I look among 10 crystals of space group Pmm2 that contain arsenic for one with a mean nearest-neighbour distance of 2.45 Å within 0.02 Å, calculating each candidate in turn with LDA in VASP 6.6.1.

Each candidate's mean atomic mass is known beforehand and appears below.

\begin{tabular}{lr}
\hline
candidate & mean atomic mass (u) \\
\hline
Al2B2AsPN2 & 26.2 \\
Al4AsP3 & 34.5 \\
Ga4AsN3 & 49.5 \\
AlGaInAs3 & 72.7 \\
AlGaAsP & 50.7 \\
Ge2SnAs & 84.7 \\
Ga2In2SbAs3 & 89.5 \\
AlInSbAs & 84.6 \\
Ga4AsP3 & 55.8 \\
Al3InAs4 & 61.9 \\
\hline
\end{tabular}

My choice was guided by earlier results for crystals of space group Pmm2 that contain arsenic. In these, a higher mean atomic mass mostly comes with a larger mean nearest-neighbour distance.

1. Starting with Ga4AsN3, I obtain a mean nearest-neighbour distance of 2.01 Å.
2. That is too low, so I take a crystal with a higher mean atomic mass next: Ge2SnAs, with 84.7 u. It gives 2.75 Å.
3. The last two results, joined by a straight line, suggest a mean atomic mass of about 70.4 u. I take AlGaInAs3 (72.7 u) as the nearest candidate left and get 2.46 Å.

This crystal meets the target of 2.45 Å, which ends the search.